Which of 10 crystals that contain oxygen has a density of 5.875 g/cm³, within 0.100 g/cm³? The density is calculated for one candidate at a time with LDA in the unnamed code. The candidates and their known mean atomic masses:

```
candidate	structure	mean atomic mass (u)
In2CdSiO6	I4/m	46.61
CoAgO2	R-3m	49.70
CaSn2PbO6	P4/mmm	58.07
Y2Hf2O7	Fd-3m	58.80
NaLaZr2O6	Fm-3m	44.03
BiFeO3	R3c	62.56
In2CdSnO6	P-6m2	55.68
BaSrZr2O6	R3m	50.34
Li2NbBiO6	P4/m	41.18
Cs2TaNbO6	P4/mmm	63.57
```

Among crystals that contain oxygen, a higher mean atomic mass has mostly gone with a higher density in earlier results, and the search uses this.

Y2Hf2O7 is calculated first and gives 7.832 g/cm³. To bring the value down, the next choice has a lower mean atomic mass: In2CdSiO6, with 46.61 u, giving 7.037 g/cm³. The last result is above the target, so Li2NbBiO6 follows, whose mean atomic mass of 41.18 u is lower. It yields 5.848 g/cm³. This crystal is the match, and the search concludes.